For Ge (diamond), the share of Ge replaced by Sn was sought at which the density equals 5.34 g/cm³, within 0.01 g/cm³. The answer was obtained from PBE calculations in VASP. No runs can be made at settings other than 0, 25, 50, 75 and 100 %.

First, a run at 0 % was made, giving 5.05 g/cm³.

Since the first run already used an extreme setting and its value came out too low, the search could only continue in one direction. The next run was made at 25 %, which gave 5.20 g/cm³.

A linear estimate from the last two runs puts the target at about 48 %, so the nearest setting available, 50 %, was used next. It gave 5.30 g/cm³.

The last step went the right way but not far enough, so 75 %, further on, was run next. It gave 5.34 g/cm³.

The tolerance is met by this value, so the search was concluded.

All runs described above are listed below in the order in which they were made.

```
share replaced (%)	density (g/cm³)
0	5.05
25	5.20
50	5.30
75	5.34
```